Looking for the pressure that gives SrTi2PbO6 (P4/mmm) a lattice parameter c of 7.76 Å (within 0.01 Å). Using LAK in VASP 6.6.1. We can compute at 0, 3, 6, 9 and 12 GPa and at no other settings.

First calculation at 0 GPa gives 7.92 Å.

3 GPa is next, because pressure usually shortens the lattice parameters and the value so far is too high. It gives 7.88 Å.

A line through the last two points hits the target near 12.0 GPa. Closest option is 12 GPa. Got 7.77 Å.

Close enough to 7.76 Å. Search done after three runs.

Here are the runs in the order they were done.

```
pressure (GPa)  c (Å)
0                7.92
3                7.88
12               7.77
```